# The gap between filled and empty levels of point defects in crystals that contain zinc and a search for a set value

Which of 14 point defects in crystals that contain zinc has a gap between filled and empty levels of 1.105 eV, within 0.200 eV? We calculate the gap between filled and empty levels for one candidate at a time, using HISS in the unnamed code. The table below lists the distance to the site's neighbours of each candidate. These values come from earlier calculations.

```
candidate	crystal structure	defect	mean distance to neighbours (Å)
ZnS	wurtzite	Mo-doped, cell of 36 atoms	2.39
Zn2Sn2SbAs3	C2	Hg-doped, cell of 32 atoms	2.65
ZnCuAgSnTe4	I-4	Ti-doped, cell of 32 atoms	2.62
ZnAl2O4	spinel	Se-doped, cell of 28 atoms	2.30
ZnGa2S4	P-42m	Cd-doped, cell of 28 atoms	2.49
ZnWO4	P2/c	Mo-doped, cell of 24 atoms	1.92
ZnSnAs2	I-42d	Si-doped, cell of 32 atoms	2.39
ZnGeAs2	I-42d	Sn-doped, cell of 32 atoms	2.57
Cu2ZnSnS4	I-4	Fe-doped, cell of 32 atoms	2.36
InGaZnO4	R3m	Ag-doped, cell of 28 atoms	2.17
ZnGeO3	Pnma	P-doped, cell of 40 atoms	2.27
Ca3Zn2Cu2P4	P-3m1	Sb-doped, cell of 33 atoms	2.52
ZnGeSb2	I-42d	Cd-doped, cell of 32 atoms	2.75
TiZnO3	R-3	12.5% Cd	2.25
```

For point defects in crystals that contain zinc, earlier results show that the distance to the site's neighbours and the gap between filled and empty levels mostly move in opposite ways. So a larger distance to the site's neighbours points to a smaller gap between filled and empty levels. I chose candidates with this in mind.

1. The search begins with Cd-doped ZnGa2S4. Its gap between filled and empty levels is 3.694 eV.
2. Since the result is too high, we look for a larger distance to the site's neighbours. Hg-doped Zn2Sn2SbAs3 has 2.65 Å. Its result is 0.735 eV.
3. A straight line through the last two results puts the target at a distance to the site's neighbours of about 2.63 Å. Of the crystals left, Ti-doped ZnCuAgSnTe4 comes closest, at 2.62 Å. It gives 1.148 eV.

The value is close enough to 1.105 eV. This crystal is the answer.